# Screening of films with (010) faces by electron affinity

An electron affinity of 3.951 eV, within 0.050 eV, is the target of this search among 12 films with (010) faces. For each candidate, the electron affinity is obtained from a separate HSE06@PBE calculation in GPAW 26.7.0. The geometries are those obtained from an earlier relaxation with PBE. Below, each candidate is listed with its band gap from earlier calculations.

| candidate | crystal structure | film | band gap (eV) |
|---|---|---|---|
| Si2N2O(010) | Cmc2_1 | 5.5 Å | 4.02 |
| Cd3Te2Se(010) | Imm2 | 13.8 Å | 1.70 |
| Ta2O5(010) | Pmmn | 19.7 Å | 2.90 |
| Mg3Zn3Se5S(010) | Cm | 18.5 Å | 2.88 |
| HfGeO4(010) | Cmmm | 10.0 Å | 2.54 |
| RbAlO2(010) | Pna2_1 | 11.9 Å | 4.38 |
| BaAg2SnSe4(010) | I222 | 3.9 Å | 2.67 |
| AlGa2N3(010) | Imm2 | 19.1 Å | 3.29 |
| AlGaIn2N4(010) | Cm | 6.7 Å | 1.95 |
| Ga3In2P5(010) | Cm | 6.0 Å | 1.24 |
| AlGaSe3(010) | Cc | 10.3 Å | 2.58 |
| GaInS3(010) | Cm | 7.6 Å | 2.62 |

For films with (010) faces, it is known from earlier results that a larger band gap is mostly accompanied by a smaller electron affinity. This trend is used to select the next candidate. The search starts with Mg3Zn3Se5S(010), which gives 3.750 eV. The last result falls short of the target. A candidate with a smaller band gap is therefore calculated: BaAg2SnSe4(010) (2.67 eV), which yields 3.679 eV. The result for BaAg2SnSe4(010) moved away from the target, contrary to the rule of thumb, which shows that the band gap is not the only factor. The search is continued. A smaller band gap is sought in the next candidate because the last result lies below the target. This leads to AlGaSe3(010), with 2.58 eV, which gives 3.975 eV. This is within the tolerance around the target of 3.951 eV, so this crystal is the one sought. The search is ended after three runs.